Strain along [110] under uniaxial stress as a means of setting the minimum direct gap of SnO2 (rutile)

At which strain along [110] under uniaxial stress does the minimum direct gap of SnO2 (rutile) reach 1.877 eV, within 0.007 eV? This was determined by LAK calculations in VASP. Only the following settings can be computed: -0.8, 0, +0.8 and +1.6 %.

A first calculation at 0 % gives a value of 1.928 eV. This is above the target. Since a single run does not show which direction to take, a second run is made at +0.8 %, giving 1.879 eV. This result is close enough to the target, within the stated tolerance, and the search ends at this point.